Searching crystals that contain tungsten for a given mean nearest-neighbour distance

The question was which of 8 crystals that contain tungsten has a mean nearest-neighbour distance of 2.0587 Å, within 0.0300 Å. I calculated the mean nearest-neighbour distance one candidate at a time with MACE-MPA-0 in MACE.

The mean atomic mass was already known for every candidate, as listed below.

| candidate | mean atomic mass (u) |
|---|---|
| Ta5W3C8 (R-3m) | 97 |
| TaWMo2 (P2/m) | 139 |
| V5WN6 (C2/m) | 44 |
| HfWMoC2 (R3m) | 96 |
| TaWMoC3 (P3m1) | 83 |
| VW3Si8 (Cmmm) | 69 |
| WMoSi2C4 (P3m1) | 48 |
| NbW2 (CdI2 type) | 154 |

To choose, I relied on what earlier results show for crystals that contain tungsten: where the mean atomic mass is higher, the mean nearest-neighbour distance is mostly larger too.

First up was NbW2, with a result of 2.7100 Å. Too high, so I picked TaWMoC3, whose mean atomic mass of 83 u is lower. Its result was 2.1471 Å. Going by a straight line through the last two results, a mean atomic mass of about 72 u should hit the target. That made VW3Si8, with 69 u, the next choice, and it gave 2.5846 Å. That moved away from the target. So for VW3Si8 the mean atomic mass alone doesn't decide it. To bring the value down, I chose V5WN6, with a lower mean atomic mass of 44 u, and it gave 2.0710 Å. Since this is within the tolerance, this crystal is the answer, found after four runs.